The task is to find the strain along [11-20] under uniaxial stress that brings the volume per atom of Si14GeC (P3m1) to 19.506 Å³, within 0.010 Å³. Each run is a calculation with PET-OMat-S in UPET. Only the settings -0.8, 0, +0.8 and +1.6 % are available for the calculations.

We begin at 0 %. The result is 19.335 Å³. The value so far is too low. We know that stretching a crystal usually gives it more volume. This tells us which side to search. The next setting is +0.8 %, and it gives 19.421 Å³.

A straight line through the last two runs reaches the target at about +1.59 %. The nearest available setting is +1.6 %. It gives 19.509 Å³. The tolerance is met. The search took three runs.